For Pt2Si (I4/mmm) we set out to find the pressure at which its minimum optical phonon frequency reaches 146.7 cm⁻¹, within 0.5 cm⁻¹, by calculation with PBEsol in VASP 6.6.1. The set of settings we were able to run comprises 0, 1.5, 3 and 6 GPa and nothing else.

Our starting point was 0 GPa, where the calculation gave 136.9 cm⁻¹. After the first run, made at an extreme of the range, came out too low, the direction of the search was fixed, and the following run at 3 GPa produced 142.0 cm⁻¹. From a linear estimate based on the last two runs we expected the target at about 5.8 GPa, so we ran at 6 GPa, the closest setting available, and obtained 146.9 cm⁻¹. The result matches the target of 146.7 cm⁻¹ within the tolerance, and with three runs made the search was finished.